### Adjusting share of Si replaced by Ge to reach a target transverse speed of sound in Si (diamond)

To find the share of Si replaced by Ge at which Si (diamond) has a transverse speed of sound of 3.31 km/s within 0.06 km/s, runs at several settings are calculated with LDA in CP2K 2026.2. Calculations are available only at 0, 12.5, 62.5, 87.5 and 100 %.

A first run at 0 % yields 5.23 km/s. The search began at the end of the range of settings, where the result came out too high. This leaves settings on one side only. With 12.5 % the calculation gives 4.77 km/s. The last two runs, joined by a straight line, point to about 52 %. The nearest setting on offer is 62.5 %. It gives 3.68 km/s. Drawing a straight line through the last two results puts the target near 79 %. The run is made at 87.5 %, the nearest available setting, and gives 3.30 km/s. That is close enough to the target of 3.31 km/s, and the search stops here.